## Screening of crystals of space group P-3m1 that contain tin for mean nearest-neighbour distance

Calculations with PET-OMat-S in UPET 0.3.1 are used to search 12 crystals of space group P-3m1 that contain tin for a mean nearest-neighbour distance of 2.7783 Å, within 0.0300 Å. One candidate is calculated at a time. Each candidate is listed below together with its known mean atomic mass.

```
candidate   mean atomic mass (u)
SnPb2Se3                  128.34
Hf4Sn2CN                  122.17
NiPdSn2                   100.63
SrMg2SnH8                  21.92
Ge2Sn                      87.99
Ti4Sn2CN                   56.86
InCuSn2                   103.95
Au5Pd3Sn8                 140.86
Zr4Sn2CN                   78.54
Ni2HgSn                   109.17
Ti3Fe6Sn2C                 60.68
HgSnPb4S6                 111.70
```

Among crystals of space group P-3m1 that contain tin, a higher mean atomic mass has in earlier results mostly gone with a larger mean nearest-neighbour distance. The choice of candidates is guided accordingly. For Hf4Sn2CN, the first candidate, the calculated mean nearest-neighbour distance is 2.4619 Å. Since the result falls short of the target, the next candidate should have a higher mean atomic mass. This is Au5Pd3Sn8 (140.86 u), which gives 2.7977 Å. The search is therefore complete, with this crystal as the result after two runs.